CsMgCl3 (R-3m): reaching a target density by varying the share of Cl replaced by Br

The question here is at which share of Cl replaced by Br the density of CsMgCl3 (R-3m) reaches 3.708 g/cm³, within 0.040 g/cm³. Calculations with r2SCAN in VASP answer it. One thing to be aware of is that the setting cannot be varied freely. Runs are possible at 0, 11.1, 55.6, 77.8 and 100 % and at no other values.

At 77.8 %, the starting point, the result is 3.847 g/cm³. This is above the target. With only one point it is not clear in which direction to move, so I tried 11.1 % next, which gives 3.305 g/cm³. If the value changed linearly, the target would be reached near 61 %. So the next run is at 55.6 %, the nearest setting available, giving 3.716 g/cm³. That is close enough to 3.708 g/cm³, so no further runs were needed.

Here are the same runs again as a table, in the order they were done.

```
share replaced (%)  density (g/cm³)
77.8                          3.847
11.1                          3.305
55.6                          3.716
```